This brief looks for the biaxial strain in the (001) plane at which Si2GeO6 (C222) has a band gap of 4.570 eV, to within 0.008 eV. The calculations use PBEsol and are run with GPAW. For reference, the available settings are 0, +0.75, +1.5 and +2.25 %, and no others.

Starting at 0 %, the calculation gives 4.617 eV. A value above the target at the outermost setting leaves settings on one side only. The next, +1.5 %, yields 4.553 eV. The last two points define a straight line that meets the target at about +1.10 %. At +0.75 %, the closest available setting, the value is 4.591 eV. The search stops here with no setting found. The target of 4.570 eV falls between the results for the neighbouring settings +0.75 % and +1.5 %, but both miss the tolerance. The closest result is 4.553 eV, for +1.5 %. Between them, a straight line reaches the target at about +1.16 %.